# Data for crystals that contain germanium: locating a given band gap

Calculations with rSCAN in VASP are used to find, among 14 crystals that contain germanium, one whose band gap is 2.981 eV within 0.100 eV. Candidates are taken one at a time. All crystal structures were relaxed beforehand with PBE. The search is guided by the mean atomic mass, known for all candidates and given below.

```
candidate           mean atomic mass (u)
Co3NiGe4 (R3)                       65.8
Li4GeS2O2 (Cmcm)                    21.8
CdCo6Ge6 (P6/mmm)                   69.4
Mg2GeSe3 (P-3m1)                    59.7
Si5GeN8 (R-3m)                      23.2
ZrFe3Mo3Ge6 (Cmm2)                  75.6
GePb5Se2S4 (C2/m)                  116.2
Zr2Si3GeN8 (C2/m)                   32.2
Ge2Pb (P-6m2)                      117.5
GeSnBi2O7 (Imma)                    65.6
Si5Ge2 (Imma)                       40.8
PdPtGe (Pm)                        124.7
In2Ge2O7 (C2/m)                     44.3
HgGeBiAs (R3m)                     139.3
```

Previous work on crystals that contain germanium shows that a higher mean atomic mass usually goes with a smaller band gap. Within crystals that contain germanium, this serves as a guide when choosing which candidate to calculate. For In2Ge2O7, the first candidate, the band gap comes out at 2.336 eV. Since the result falls short of the target, Si5GeN8 is chosen next for its lower mean atomic mass of 23.2 u. Its value is 2.920 eV. Being within the tolerance, this crystal satisfies the search, and no further candidates are examined.